Using VASP and PBEsol, we look for the pressure at which the calculated lattice parameter c of In2Ag3Au (P-6m2) equals 5.6984 Å, allowing a deviation of 0.0070 Å. Only 0, 2, 4 and 8 GPa are available as settings for the runs, and any answer must be chosen from among them.

Our first run is at 0 GPa, and it comes out at 5.7336 Å. Our current result is too high, and we know that pressure usually shortens the lattice parameters. This tells us which side of the range to search, and the next run, with 4 GPa, gives 5.6588 Å. A linear estimate from the last two runs puts the target at roughly 1.9 GPa. The nearest setting available is 2 GPa, which gives 5.6956 Å. That is close enough to the target of 5.6984 Å, and the search stops after three runs.